**Finding the right strain along [1-100] under uniaxial stress for a target minimum direct gap of LiAlO2 (R-3m)**

At what strain along [1-100] under uniaxial stress is the minimum direct gap of LiAlO2 (R-3m) equal to 7.848 eV, within 0.020 eV? We settle this with HSE06@PBE calculations in GPAW. The geometries come from an earlier relaxation with PBE. In this set of calculations, runs are possible at 0, +0.8, +1.6 and +2.4 % and nowhere in between.

Starting at 0 %, we obtain 8.042 eV. We started at the edge of the range and landed too high. From here the search can only go one way, so we try +0.8 %. This gives 7.968 eV. From a linear estimate, the target should lie near +2.10 %. The closest setting available is +2.4 %, giving 7.741 eV. A straight line through the last two runs reaches the target at about +1.65 %. The nearest available setting is +1.6 %, and it gives 7.857 eV. This is within the tolerance, and no further runs are needed.